Here we have 14 crystals that contain aluminium, and we want the one whose longitudinal speed of sound is 3.7 km/s, within 0.2 km/s. We'll compute longitudinal speed of sound candidate by candidate with LDA in CP2K. What we do know up front is the mean atomic mass of every candidate:

```json
[
  {"candidate": "ScAlBi2O6", "structure": "P-6m2", "mean atomic mass (u)": 58.59},
  {"candidate": "ZrTiAl6", "structure": "P4/nmm", "mean atomic mass (u)": 37.62},
  {"candidate": "Al2PN", "structure": "R3m", "mean atomic mass (u)": 24.74},
  {"candidate": "Al2InAsP2", "structure": "P3m1", "mean atomic mass (u)": 50.94},
  {"candidate": "Al3BiSbAs", "structure": "P3m1", "mean atomic mass (u)": 81.10},
  {"candidate": "Al3GaO6", "structure": "R3", "mean atomic mass (u)": 24.67},
  {"candidate": "AlGa4As5", "structure": "I-4", "mean atomic mass (u)": 68.05},
  {"candidate": "Al4P3N", "structure": "P-43m", "mean atomic mass (u)": 26.86},
  {"candidate": "Al3SbAs2", "structure": "P3m1", "mean atomic mass (u)": 58.76},
  {"candidate": "AlGaPN", "structure": "R3m", "mean atomic mass (u)": 35.42},
  {"candidate": "AlGaIn2Bi2As2", "structure": "Pmm2", "mean atomic mass (u)": 111.77},
  {"candidate": "Al2GaInSb2As2", "structure": "Pm", "mean atomic mass (u)": 78.98},
  {"candidate": "Al3GaSb2As2", "structure": "Cmm2", "mean atomic mass (u)": 68.00},
  {"candidate": "Al3CoCu", "structure": "P3m1", "mean atomic mass (u)": 40.69}
]
```

Earlier results for crystals that contain aluminium show that those with a higher mean atomic mass mostly have a lower longitudinal speed of sound. We can use that to guide the choice.

1. Starting with Al3BiSbAs, the result is 4.5 km/s.
2. Too high. Next is AlGaIn2Bi2As2, whose mean atomic mass is higher at 111.77 u, and it gives 3.7 km/s.

So the search stops here: this crystal is the one, found after two runs.